# Candidates from crystals of space group F-43m for a required mean nearest-neighbour distance

The task is to pick out, from 15 crystals of space group F-43m, a crystal whose mean nearest-neighbour distance is 2.050 Å within 0.020 Å. Candidates are run one after another with CHGNet 0.3.0 in the chgnet package. Candidates with their known mean atomic mass:

| candidate | mean atomic mass (u) |
|---|---|
| Mg4TiSnO8 | 28.0 |
| CsRbSiF6 | 40.1 |
| ZrHfMo4 | 108.9 |
| Mn2CoGe | 60.4 |
| NaLaTaRuO6 | 54.0 |
| BaSrZrTiO6 | 46.0 |
| Ni4SiGeO8 | 33.1 |
| CoCuRh4O8 | 47.3 |
| CdCo4HgO8 | 48.3 |
| MgCdCo4O8 | 35.7 |
| SrFePbBiO6 | 65.6 |
| CaNbFePbO6 | 49.2 |
| CsRbVF6 | 42.6 |
| CaCdCo4O8 | 36.9 |
| CdCo4CuO8 | 38.5 |

In earlier results for crystals of space group F-43m, a larger mean nearest-neighbour distance was mostly found together with a higher mean atomic mass. This steers the choice.

1. Began with CaCdCo4O8 and got 1.986 Å.
2. Result below target. Next candidate CsRbVF6, whose mean atomic mass of 42.6 u is higher. It gives 2.178 Å.
3. From a linear estimate the target should lie at a mean atomic mass of about 38.8 u. The nearest candidate still untried is CdCo4CuO8, at 38.5 u, which gives 1.950 Å.
4. Since the last result is too low, tried CsRbSiF6 (a higher mean atomic mass, 40.1 u) and got 2.043 Å.

Match found: this is the crystal that was looked for. Search closed.